The task is to find the strain along [0001] under uniaxial stress at which the density of Y2InN3 (P-3m1) reaches 6.87 g/cm³, within 0.01 g/cm³. Calculations with LDA in VASP answer it. The search is limited to -2, -1, 0, +1 and +2 %. Runs cannot be made at any other setting.

The opening run uses 0 %. It yields 6.90 g/cm³.

The value so far is too high. It is known that stretching a crystal usually lowers its density. The next setting is therefore +1 %. It gives 6.86 g/cm³. This is within the tolerance. The search ends.